## ScAlGaN3 (P3m1): setting the minimum direct gap through the choice of shear strain between [0001] and [11-20]

I searched for the shear strain between [0001] and [11-20] that gives ScAlGaN3 (P3m1) a minimum direct gap of 1.88 eV, accepting a deviation of 0.01 eV. All runs used LDA with FLEUR. Before these calculations, the structures were relaxed with a different method, PBEsol. Please keep in mind that only 0, +1.8, +3.6 and +5.4 % can be computed. Intermediate settings are not accessible.

At +5.4 %, the calculation gives 1.76 eV. Since the starting point was an extreme setting and the result was too low, the search can only move in one direction. The next candidate is +3.6 %, and it yields 1.81 eV. Drawing a straight line through the two most recent points puts the target near +1.1 %, so the next run is at +1.8 %, the closest setting available, and it yields 1.86 eV. That moved toward the target without reaching it. Continuing in the same direction to 0 % gave 1.92 eV. Neither 0 % nor +1.8 % gives a result within the tolerance, although the target of 1.88 eV lies between their results and the two are neighbouring settings. The search therefore ends with no match. The better of the two is +1.8 %, at 1.86 eV, and a straight line between the results would meet the target near +1.2 %.